For 10 crystals of space group I4/m, the question is which one has a density of states near the Fermi level of 0.78 states/eV per atom, give or take 0.01 states/eV per atom. The density of states near the Fermi level of each candidate is calculated in turn with PBE in GPAW. Earlier calculations give the volume per atom for every candidate, as listed here.

| candidate | volume per atom (Å³) |
|---|---|
| Sr2TiNbO6 | 12.77 |
| Al4W | 15.47 |
| Sr2TiIrO6 | 12.34 |
| Mo5As4 | 17.11 |
| Sr2HfRuO6 | 13.19 |
| Sr2TiOsS6 | 20.79 |
| Zr4HfN5 | 11.99 |
| Ti5Te4 | 21.55 |
| Sn4O5 | 16.68 |
| CrAu4 | 17.60 |

The choice of candidates follows a pattern seen in earlier results for crystals of space group I4/m: a larger volume per atom mostly comes with a higher density of states near the Fermi level.

The first candidate is Sr2TiNbO6, and its density of states near the Fermi level comes out as 0.22 states/eV per atom. The result falls short of the target. Moving to a larger volume per atom, the next candidate is Ti5Te4 (21.55 Å³), which gives 0.78 states/eV per atom. This crystal is the one that was looked for, found after two runs.